Calculations with vdW-DF2 in SIESTA 5.4.2 determine the minimum direct gap of 13 crystals of three elements, one at a time, until one comes to 0.63 eV, within 0.08 eV. Before these calculations, all structures had been relaxed with r2SCAN+D3(BJ). The table lists the known mean atomic mass of every candidate.

| candidate | mean atomic mass (u) |
|---|---|
| Bi2TeSe2 (C2/m) | 140.7 |
| ZnGa2S4 (I-4) | 47.6 |
| ZnGa2S4 (I-42m) | 47.6 |
| AlBP2 (Pmm2) | 24.9 |
| H3C4S (P2_1/c) | 10.4 |
| Ga2SeS (Imm2) | 62.6 |
| AlBN2 (Pmm2) | 16.5 |
| Mo2TeS3 (P3m1) | 69.3 |
| ZnGa2S4 (R-3m) | 47.6 |
| AlBAs2 (Pmm2) | 46.9 |
| SiSbTe3 (R-3) | 106.5 |
| WMoTe4 (Cm) | 131.7 |
| ZrPtS4 (P2/m) | 69.1 |

Among crystals of three elements, a higher mean atomic mass has mostly gone with a smaller minimum direct gap in earlier results. The search uses this to pick the next candidate.

For ZnGa2S4 (R-3m), the first candidate, the minimum direct gap comes out as 1.23 eV.

Since the value is above the target, Mo2TeS3 is chosen for its higher mean atomic mass of 69.3 u. Its result is 0.81 eV.

This is too high, so a crystal with a higher mean atomic mass is next: SiSbTe3, at 106.5 u. It gives 0.60 eV.

SiSbTe3 meets the target with 0.60 eV, after three runs.